## Tuning the density of Si2GeN4 (P2_1/m) by biaxial strain in the (001) plane

To find the biaxial strain in the (001) plane giving Si2GeN4 (P2_1/m) a density of 3.63 g/cm³ (tolerance 0.01 g/cm³), a series of GFN1-xTB calculations was run in tblite 0.8.0. Permitted settings for the runs: -0.8, 0, +0.8 and +1.6 %.

The search starts at -0.8 %, with a result of 3.74 g/cm³. Stretching a crystal usually lowers its density, and the value so far is too high. The next run accordingly uses 0 % and yields 3.71 g/cm³. A straight line through the last two points meets the target at about +2.13 %, so the next run is at +1.6 %, the nearest available setting. It gives 3.64 g/cm³. The deviation from the target is within the tolerance, which ends the search.